Selection from crystals of space group P4/mmm that contain oxygen by minimum direct gap

To identify which of 9 crystals of space group P4/mmm that contain oxygen has a minimum direct gap of 3.65 eV, within 0.03 eV, candidates are calculated singly with PBEsol0 in the unnamed code. Prior to these calculations, the structures were relaxed with PBEsol.

The table below gives the known mean atomic mass of each candidate.

| candidate | mean atomic mass (u) |
|---|---|
| K2TaNbO6 | 45 |
| ZrTi2Pb3O9 | 64 |
| Ba2ZrTiO6 | 51 |
| Sr2ZrTiO6 | 41 |
| ZrTiPb2O6 | 65 |
| HfTi2Pb3O9 | 69 |
| Ti2SnPb3O9 | 65 |
| Mg3ZnO4 | 25 |
| Hf2SnPb3O9 | 83 |

Among crystals of space group P4/mmm that contain oxygen, those with a higher mean atomic mass have mostly had a smaller minimum direct gap in earlier results, and the search uses this as a guide.

The calculation for ZrTi2Pb3O9, chosen first, gives a minimum direct gap of 3.72 eV. Since the value exceeds the target, a crystal with a higher mean atomic mass is chosen next. This is Ti2SnPb3O9, at 65 u, which gives 3.64 eV. This matches the target within the tolerance, so this crystal is the one sought.